Using the unnamed code with PBE, we locate the pressure at which CdS (P6_3mc) reaches a lattice parameter c of 33.7542 Å to within 0.0500 Å. The available settings are limited to 0, 1.5, 3 and 4.5 GPa.

The first run, at 0 GPa, gives 34.1995 Å.
We know that pressure usually shortens the lattice parameters. As the present value is too high, the search continues with 3 GPa and obtains 33.6346 Å.
Since the results at 0 GPa and 3 GPa bracket the target, we calculate at 1.5 GPa in between and obtain 33.9000 Å.
The search ends without a match. The neighbouring settings 1.5 GPa and 3 GPa bracket the target of 33.7542 Å, yet both results lie outside the tolerance. 3 GPa comes closest, at 33.6346 Å, and a straight line between the two results crosses the target near 2.3 GPa.

The following table collects every run from this section, in the order of execution.

| pressure (GPa) | c (Å) |
|---|---|
| 0 | 34.1995 |
| 3 | 33.6346 |
| 1.5 | 33.9000 |